Band gap among crystals that contain oxygen

The aim is to identify, among 12 crystals that contain oxygen, a crystal whose band gap is 2.6 eV within 0.2 eV. Calculations with PBE in Quantum ESPRESSO 7.5 are performed on one candidate at a time. For each candidate the volume per atom is known from prior calculations, as set out below.

| candidate | structure | volume per atom (Å³) |
|---|---|---|
| Ba2WMoO8 | I-4 | 17.227 |
| MgGeO3 | I4/mcm | 9.901 |
| ZrHf2SiO8 | Amm2 | 11.274 |
| Al4AsP3O16 | I-4 | 16.230 |
| Sr2NiIrO6 | I4/m | 12.392 |
| TiRuPb2O6 | P4/mmm | 12.511 |
| ZrSnO4 | I4_1/amd | 13.504 |
| SrCaTi2O6 | P4mm | 12.214 |
| Fe4O3F5 | Amm2 | 11.415 |
| LaScAlBiO6 | R3 | 13.401 |
| TiRu2BiO6 | R3 | 11.980 |
| BeNiO2 | P3m1 | 8.738 |

For crystals that contain oxygen, the volume per atom and the band gap have been found to rise together in most cases, which informs the selection of the next candidate.

For SrCaTi2O6, the first candidate, the band gap is found to be 1.8 eV.

As the result is too low, ZrSnO4 is chosen next, its volume per atom of 13.504 Å³ being larger. It produces 2.6 eV.

With this value the search is complete, as this crystal meets the requirement.